The question was which of 12 crystals of space group Imm2 had a shear modulus of 104.14 GPa, within 5.00 GPa. The shear modulus was calculated for one candidate at a time with PET-MAD-S 1.6 in UPET 0.3.1.

Earlier calculations had given the volume per atom for each candidate, listed in the table below.

```
candidate    volume per atom (Å³)
B3SbAs2                    15.067
Hf2SeS                     18.147
Al2Ga3As3N2                17.370
Ga3AsP2                    21.052
Ga5P4N                     18.172
In4Cu4Se5S3                23.246
SrZn2Ga2                   20.051
Hf3Ge3N8                   11.809
Zr3HfNbC3N2                12.283
Zr4NbC3N2                  12.358
GeSn4C                     25.859
GeSnPb2C2                  21.683
```

The choice of candidates followed earlier results for crystals of space group Imm2, in which a larger volume per atom mostly came with a lower shear modulus.

First, Ga5P4N was taken, giving a shear modulus of 58.13 GPa. To raise the value, B3SbAs2 was calculated next, its volume per atom being 15.067 Å³ and thus smaller. The result was 105.93 GPa. The crystal therefore met the requirement, and the search stopped here.